We look for the biaxial strain in its plane at which As4Se3S3 (single layer) has a minimum direct gap of 1.116 eV. A difference of 0.006 eV is allowed. The runs use PBE in VASP. We can only run the calculation at -1, 0, +1 and +2 %. No other settings are available.

We start at 0 %. The result is 1.091 eV. Too low. With only one point, the direction is unclear. A run at +2 % gives 0.996 eV. The result moved further from the target. A run on the other side, at -1 %, gives 1.114 eV. That is close enough. -1 % gives 1.114 eV, which matches the target of 1.116 eV.